Among 11 crystals that contain cobalt, we searched for one with a Debye temperature of 314.3 K to within 9.0 K. Each candidate was calculated in turn with PBEsol as implemented in the unnamed code. The following table reports, for each candidate, the mean nearest-neighbour distance obtained in earlier calculations.

| candidate | structure | mean nearest-neighbour distance (Å) |
|---|---|---|
| NbCo2 | cubic Laves | 2.485 |
| ZrTiCo2Bi2 | P-4m2 | 2.613 |
| ZrCo2 | cubic Laves | 2.543 |
| TiAlCoCu | P4mm | 2.495 |
| Al3Co2Ag | P4/mmm | 2.500 |
| VCo2Si2 | I4/mmm | 2.296 |
| TiCo2Si2 | I4/mmm | 2.316 |
| Hf2CoCuGe2 | R3m | 2.477 |
| Al5Co | I4/mcm | 2.489 |
| TaCo2 | cubic Laves | 2.484 |
| Ta2Co | I4/mcm | 2.544 |

Earlier results for crystals that contain cobalt show that those with a larger mean nearest-neighbour distance mostly have a lower Debye temperature. This trend guides the choice of candidates.

The first calculation, for ZrCo2, gave 474.9 K. Since the value was above the target, we chose a crystal with a larger mean nearest-neighbour distance. The choice was ZrTiCo2Bi2, at 2.613 Å, which gave 312.8 K. It is therefore the crystal that was looked for. The search required two runs.